The aim was to find the biaxial strain in the (100) plane that brings the volume per atom of Lu2FeCoC2 (Pmmm) to 14.640 Å³, within 0.040 Å³. I calculated it with PET-OMat-S in UPET. I can only run the calculation at the following settings: -1.2, 0, +1.2 and +2.4 %.

At 0 %, the first run gives 14.337 Å³. So far the value is too low. Since stretching a crystal usually gives it more volume, I moved to +1.2 %, which gives 14.639 Å³. This is within the tolerance, so I ended the search here.